**Finding a target mean nearest-neighbour distance in crystals of space group Cm**

Which of 11 crystals of space group Cm has a mean nearest-neighbour distance of 2.6162 Å, within 0.0200 Å? We calculate the mean nearest-neighbour distance one candidate at a time with rev-vdW-DF2 in VASP. For all candidates, the mean atomic mass is known in advance:

```
candidate,mean atomic mass (u)
Mn2P2Se3S3,50
Hf2Se3S,104
GeSnSb4Te4S4,94
Mo2Sn2Se3S5,69
GeBiSbTe4,131
GaAgTeSe,96
Al3PSeS2,36
Ge3SnSe4,82
MnMoAs2Cl2,62
Mo2Te3S,101
Pt3TeSe4S,118
```

In crystals of space group Cm, a larger mean nearest-neighbour distance mostly goes with a higher mean atomic mass, according to earlier results. This guides the search. First candidate: GeBiSbTe4, with 2.9930 Å. The value is above the target. We move to a lower mean atomic mass and try Ge3SnSe4 (82 u), which gives 2.6124 Å. The result meets the target of 2.6162 Å, so this is our crystal.